Goal: find the pressure that brings the elastic constant C13 of ScB2 (P6/mmm) to 120.19 GPa within 3.00 GPa, using PET-OMAD-S calculations in UPET. For this check, calculations are possible at 0, 5, 10, 15 and 20 GPa only, and I cannot add intermediate settings.

A first calculation at 0 GPa yields 60.22 GPa. I began at one end of the available settings. The value was too low, so the only settings left to try were on one side, and I continued with 10 GPa. It gave 82.84 GPa.

Closer, but still short of the target. Going further, to 15 GPa, gives 101.67 GPa. The straight line through the last two results meets the target at about 19.9 GPa. At 20 GPa, the closest setting, the result is 120.37 GPa. That meets the target within tolerance. I ended the search after four runs.